### How we set the band gap of NaMgAs (P4/nmm) by changing the pressure

We wanted to find the pressure at which NaMgAs (P4/nmm) had a band gap of 1.11 eV, give or take 0.01 eV. For that we ran PBEsol in VASP 6.6.1. Only the settings 0, 0.5, 1 and 2 GPa are admissible for the calculations.

We opened with a run at 0.5 GPa. It returned 1.06 eV. Since the result was too low and one run said nothing about the direction, the next run went at 2 GPa. It came out at 1.20 eV. Joining the last two results with a straight line pointed to about 1.04 GPa for the target. The run at 1 GPa, the nearest available setting, gave 1.11 eV. So we had hit the target within the tolerance and stopped.